The goal is a crystal with a density of 3.40 g/cm³, within 0.07 g/cm³, from a pool of 11 crystals that contain caesium. Calculations with PBEsol, run in CP2K, check the candidates one by one.

We already have the mean atomic mass of each crystal, as listed here.

```json
[
  {"candidate": "CsSnBrCl2 (P4/mmm)", "mean atomic mass (u)": 80},
  {"candidate": "Cs2Sn2BrCl5 (I4/mmm)", "mean atomic mass (u)": 76},
  {"candidate": "CsRbAl2Cl6 (F-43m)", "mean atomic mass (u)": 49},
  {"candidate": "Cs2NaLaCl6 (Fm-3m)", "mean atomic mass (u)": 64},
  {"candidate": "CsPbBr3 (Pnma)", "mean atomic mass (u)": 116},
  {"candidate": "Cs4Si3S3 (Fmm2)", "mean atomic mass (u)": 71},
  {"candidate": "CsGaO2 (Fd-3m)", "mean atomic mass (u)": 59},
  {"candidate": "CsGaTeSe (Pmm2)", "mean atomic mass (u)": 102},
  {"candidate": "Cs2O (Pnnm)", "mean atomic mass (u)": 94},
  {"candidate": "CsSrBr3 (cubic perovskite)", "mean atomic mass (u)": 92},
  {"candidate": "CsRbIn2Cl6 (F-43m)", "mean atomic mass (u)": 66}
]
```

Among crystals that contain caesium, a higher mean atomic mass has mostly gone with a higher density in earlier results, and the search uses this to pick candidates.

Calculated first, CsPbBr3 yields a density of 5.09 g/cm³. Since the result is too high, the search turns to Cs4Si3S3, whose mean atomic mass is lower at 71 u. Its result is 3.40 g/cm³. This is the crystal the search was looking for, found after two runs.